This page follows a search among 10 films that contain germanium for an electron affinity of 4.670 eV, within 0.090 eV. Each candidate gets its own LDA calculation in VASP 6.6.1. Previous calculations supply the mean nearest-neighbour distance for all candidates. We list them here.

| candidate | crystal structure | film | mean nearest-neighbour distance (Å) |
|---|---|---|---|
| Ge3S2O4(101) | – | 7 Å, S at the surface | 1.9382 |
| Mg2Ge(110) | antifluorite | 9.0 Å | 2.6920 |
| Si2GeN4(010) | P2_1/m | 4.4 Å | 1.6902 |
| MgGeN2(100) | Pna2_1 | 13.7 Å | 1.8624 |
| GeO2(0001) | P3_221 | 11.3 Å | 1.7384 |
| HfGeO4(100) | Cmmm | 9.7 Å | 1.8898 |
| Ge2Sb2Se5(010) | Cm | 8.4 Å | 2.5972 |
| SiGeSnN4(010) | P2_1/m | 4.7 Å | 1.7662 |
| Mg4SiGe(101) | P4/mmm | 7.2 Å | 2.6794 |
| Sc2GeTe2Se2(100) | Imm2 | 8.3 Å | 2.6393 |

Among films that contain germanium, a larger mean nearest-neighbour distance mostly goes with a smaller electron affinity, according to earlier results. This guides which candidate we try. Our first calculation, for Ge3S2O4(101), yields 5.314 eV. We need a lower result, so we take Ge2Sb2Se5(010), with a larger mean nearest-neighbour distance of 2.5972 Å. The calculation gives 4.728 eV. This crystal matches the target of 4.670 eV, and the search ends.